At which shear strain between [11-20] and [1-100] does the minimum direct gap of Al3SbAs2 (P3m1) reach 0.388 eV, within 0.010 eV? Calculations with PBE in CP2K answer this. Calculations are available only at the following settings: 0, +1.5, +3 and +4.5 %.

We start at +3 % and obtain 0.465 eV. This is too high, and a single run does not show which way to go. So a second run is made at +4.5 %. It gives 0.390 eV. The search therefore ends after two runs, since the result is within the tolerance.